Which biaxial strain in the (110) plane gives Y3InC (Pm-3m) a density of 5.701 g/cm³, within 0.020 g/cm³? Calculations with PET-OMat-S, carried out in UPET, settle this. Runs can be carried out at -2.4, -1.2, 0, +1.2 and +2.4 %, and at no other setting.

Starting at 0 %, the calculation returns 5.486 g/cm³. So far the value is too low. The relevant fact is that stretching a crystal usually lowers its density. Accordingly, −2.4 % is tried next. Its result is 5.698 g/cm³. The target of 5.701 g/cm³ is thus met within the tolerance. The search ends after two runs.